The question is which of 13 crystals of three elements has a maximum zone-centre phonon frequency without LO shift of 996 cm⁻¹, within 30 cm⁻¹. The maximum zone-centre phonon frequency without LO shift is calculated with PBEsol in Quantum ESPRESSO, one candidate at a time.

Input data: the mean nearest-neighbour distance of each candidate, from earlier calculations.

| candidate | structure | mean nearest-neighbour distance (Å) |
|---|---|---|
| Ti2PtW | P4/mmm | 2.70 |
| NaZnP | P4/nmm | 2.63 |
| InCuO2 | R-3m | 1.91 |
| Mg2CdN2 | P-3m1 | 2.18 |
| ZrSiO4 | F-43m | 1.68 |
| LaOF | R-3m | 2.44 |
| ZnSiO3 | Amm2 | 1.70 |
| CsRbBr2 | P-3m1 | 3.48 |
| Ba2BeN2 | I4/mmm | 2.00 |
| Si3Ge3N8 | P-6 | 1.77 |
| HfWN2 | P-6m2 | 2.19 |
| InAgSe2 | P3m1 | 2.58 |
| YRh3B | Pm-3m | 2.25 |

Among crystals of three elements, a larger mean nearest-neighbour distance mostly goes with a lower maximum zone-centre phonon frequency without LO shift. Earlier results show this. The search uses it as a guide. The first calculation is for LaOF. The result is 453 cm⁻¹. The value lies below the target. So the next candidate should have a smaller mean nearest-neighbour distance. ZrSiO4 is chosen, at 1.68 Å. Its result is 1049 cm⁻¹. By a straight line through the last two points, the target needs a mean nearest-neighbour distance of about 1.75 Å. Of the remaining crystals, Si3Ge3N8 is closest with 1.77 Å. It yields 980 cm⁻¹. The tolerance is met. This crystal is the result of the search.